The question here is at which biaxial strain in the (100) plane the volume per atom of TeSe2 (C2/m) reaches 31.1 Å³, within 0.1 Å³. We answer it with LDA calculations in SIESTA 5.4.2. Only a fixed set of settings is available for runs, namely -4.5, -3, -1.5 and 0 %.

The first result, at -1.5 %, is 30.7 Å³. The value so far is too low. Since stretching a crystal usually gives it more volume, the next setting to try is 0 %, and it gives 31.2 Å³. The target of 31.1 Å³ is met within the tolerance, and the search ends here. For reference, interpolation between the runs gives about -0.30 % for exactly 31.1 Å³.